## Searching crystals that contain phosphorus for a target mean nearest-neighbour distance

Among 9 crystals that contain phosphorus, one with a mean nearest-neighbour distance of 1.910 Å, within 0.030 Å, is sought. Candidates are calculated one at a time with revPBE+D3(BJ) in CP2K 2026.2. The mean atomic mass of each candidate is already known:

| candidate | structure | mean atomic mass (u) |
|---|---|---|
| AlGa2InAsP3 | Pm | 56 |
| BP | wurtzite | 21 |
| AlB2P2N | Imm2 | 21 |
| SrHgPBr | Pmm2 | 100 |
| In3SbPN | P3m1 | 85 |
| Ca4SbPO | I4mm | 47 |
| In2SbP | R3m | 96 |
| AlGaIn4As2P4 | Cm | 69 |
| AlIn6P7 | R3m | 67 |

For crystals that contain phosphorus, earlier results show that the mean nearest-neighbour distance is mostly larger when the mean atomic mass is higher, so the next candidate is chosen with that in mind.

1. First up is AlGaIn4As2P4, with a result of 2.447 Å.
2. That is too high, so a crystal with a lower mean atomic mass comes next: BP, with 21 u. It gives 1.927 Å.

It is therefore the crystal that was sought, and no further candidates need checking.